# Biaxial strain in the (001) plane needed for a chosen volume per atom in HfNbN2 (Cm)

The aim here is to find the biaxial strain in the (001) plane at which HfNbN2 (Cm) has a volume per atom of 11.43 Å³, to within 0.02 Å³. The runs were done with r2SCAN in VASP 6.6.1. Bear in mind that we can only look at -1, 0, +1 and +2 %, since those are the settings for which runs can be done here.

At 0 %, the starting point, the result is 11.15 Å³. The value so far is too low. Since stretching a crystal usually gives it more volume, the next setting to try is +1 %, which gives 11.29 Å³. A straight line through the last two runs reaches the target at about +2.0 %. The nearest available setting is +2 %, which gives 11.44 Å³. That meets the target within the tolerance, which ends the search after three runs.

The table below lists every run described above, in the order in which they were made.

```
strain (%)	volume per atom (Å³)
0	11.15
1	11.29
2	11.44
```